We seek the pressure at which LaCuNCl (R3m) has a density of 4.86 g/cm³, to within 0.02 g/cm³. The density is calculated with PBE using VASP. Consider only 0, 1.5, 3 and 6 GPa, since runs at any other setting are not possible here.

We begin at 3 GPa and obtain 4.67 g/cm³. The current result is too low. It is known that pressure raises the density. The search therefore moves to 6 GPa, which gives 4.85 g/cm³. This lies within the tolerance, and the search ends.